Target: a density of 8.054 g/cm³ for PbZrO3 (Amm2), within 0.010 g/cm³, reached by adjusting the biaxial strain in the (010) plane. Each run is a PBEsol calculation in Quantum ESPRESSO 7.5. The available settings are limited to -1, -0.5, 0, +0.5 and +1 %.

A first run at 0 % gives 7.955 g/cm³. So far the result is too low. It is known that stretching a crystal usually lowers its density. The next setting was therefore -0.5 %, which gave 8.003 g/cm³. A straight line through the last two runs reaches the target at about -1.03 %. The nearest available setting, -1 %, gives 8.052 g/cm³. This result lies within the tolerance, so no further runs are needed. Total: three runs.